### Worked example: which biaxial strain in the (11-20) plane yields the wanted mean nearest-neighbour distance for MgPbSeS (R3m)

Our target is a mean nearest-neighbour distance of 2.7419 Å for MgPbSeS (R3m), with a tolerance of 0.0040 Å. The quantity to vary is the biaxial strain in the (11-20) plane. Calculations are done with PBE in VASP. Only the settings -2.4, -1.6, -0.8 and 0 % are available for the calculations.

A first calculation at 0 % yields 2.7962 Å. We have a value that is too high. It is known that stretching a crystal usually moves its atoms apart. That points the search toward -0.8 %. With -0.8 % we obtain 2.7691 Å. A linear estimate from the last two runs gives about -1.60 %. The nearest setting we can use is -1.6 %. There the value is 2.7424 Å. The result at -1.6 %, 2.7424 Å, is close enough to 2.7419 Å. We stop after three runs.